The pressure at which Ca2ZrTiO6 (P4/mmm) reaches a target minimum direct gap

We want to find the pressure at which the minimum direct gap of Ca2ZrTiO6 (P4/mmm) reaches 2.488 eV, within 0.004 eV. We answer this with calculations using PBEsol in VASP. The runs are limited to 0, 2, 4 and 8 GPa.

The first result, at 8 GPa, is 2.572 eV.
The search started at one end of the range, and the result was too high. That leaves only the settings on one side. I chose 4 GPa for the next run. The result was 2.532 eV.
Fitting a straight line to the last two runs, we expect the target at about -0.4 GPa. We run at 0 GPa, as close as we can get. The result is 2.486 eV.
So the target of 2.488 eV is met within the tolerance. It took three runs.